Which of the crystals that contain titanium reaches the wanted mean nearest-neighbour distance

We search 12 crystals that contain titanium for a mean nearest-neighbour distance of 3.098 Å within 0.040 Å, running PBE in Quantum ESPRESSO for one candidate after another. The table below lists the known mean atomic mass for every candidate.

```
candidate     structure  mean atomic mass (u)
Sr2TiO4          I4/mmm                  41.0
HfTiCN             P3m1                  63.1
Zr2TiSiO8         I-4m2                  32.2
TiAl2             P-3m1                  33.9
MgTi2O4            Cmcm                  26.3
Hf3Ti        Cu3Au type                 145.8
TiVO4              Imm2                  27.1
TiCO4          I4_1/amd                  20.6
Ti2Pb2P3Cl3       P-6m2                  70.9
Zr2TiO6           P-3m1                  36.3
TiTaAl4            Imma                  56.1
Ba2TiSnO6        P4/mmm                  53.7
```

Earlier results for crystals that contain titanium show that those with a higher mean atomic mass mostly have a larger mean nearest-neighbour distance. This guides the choice of the next candidate. The search begins with TiAl2, whose mean nearest-neighbour distance is 2.839 Å. Too low. The next candidate, Ba2TiSnO6, has a higher mean atomic mass of 53.7 u and gives 2.183 Å. For Ba2TiSnO6, the result moved the wrong way. The mean atomic mass is evidently not the only factor. Since the value is too low, we choose Hf3Ti, whose mean atomic mass is higher at 145.8 u. The result is 3.111 Å. This is the crystal the search was looking for.